Finding the thickness of a film with (0001) faces at which Ga3Pt2 (P-3m1) reaches a target mean nearest-neighbour distance

In this protocol the thickness of a film with (0001) faces is varied until the mean nearest-neighbour distance of Ga3Pt2 (P-3m1), calculated with PET-OMAD-S in UPET, matches 2.5433 Å within 0.0020 Å. Only the settings 5.3, 10.5, 15.8 and 21 Å are admissible in the runs, which means that the search proceeds over these values alone.

The first run, at 5.3 Å, gives 2.5864 Å. The extreme setting used in the first run produced a value that was too high, which leaves only one side of the range open. The run with 15.8 Å follows and gives 2.5491 Å. The change moved the value toward the target without reaching it. The next run is therefore made further on, at 21 Å, and yields 2.5431 Å. This lies within the tolerance around the target of 2.5433 Å, so the search ends here after three runs.

For reference, all runs are summarized below in the order in which they were made.

| thickness (Å) | mean nearest-neighbour distance (Å) |
|---|---|
| 5.3 | 2.5864 |
| 15.8 | 2.5491 |
| 21 | 2.5431 |